Searching crystals of space group R-3m that contain silver for a given bulk modulus

We're looking among 12 crystals of space group R-3m that contain silver for one with a bulk modulus of 133.9 GPa, to within 4.0 GPa. We work through them one by one, using PET-OMat-S in UPET.

For each candidate, the formation energy is already known from earlier calculations, as shown in the table.

| candidate | formation energy (eV/atom) |
|---|---|
| InAgSe2 | -0.3385 |
| Li2ZnAg4Pb | -0.1679 |
| CoCu2Ag | 0.2013 |
| Li4InAgGe2 | -0.2627 |
| BaAlAg2 | -0.2624 |
| Co2Ni2Ag | 0.2185 |
| Ni3Ag2P | -0.1119 |
| NiAg | 0.2679 |
| Sc2AlAg5 | -0.2600 |
| Ag2PSe | 0.2094 |
| Al2Ni2Ag | -0.1195 |
| Cu2AgPt | -0.0277 |

Here's a helpful pattern: among crystals of space group R-3m that contain silver, the formation energy and the bulk modulus tend to rise together. A higher formation energy mostly means a higher bulk modulus.

1. Starting with Li4InAgGe2, the result is 42.6 GPa.
2. Too low. Next is CoCu2Ag, whose formation energy is higher at 0.2013 eV/atom, and it gives 131.7 GPa.

That's within the tolerance of the target, so we have found our crystal.